The volume per atom of AlBiO3 (R3c) is to be brought to 11.01 Å³, within 0.02 Å³, by a suitable choice of biaxial strain in the (0001) plane. The calculations use PBEsol in VASP. Calculations can be run only at the settings -2.25, -1.5, -0.75 and 0 %, so the answer has to be taken from among these values.

Starting at -1.5 %, the calculation gives 10.75 Å³.

Here the value is too low, and stretching a crystal usually gives it more volume. This points to 0 % as the next setting, which yields 11.00 Å³.

Since this falls within the tolerance, the search is complete after two runs.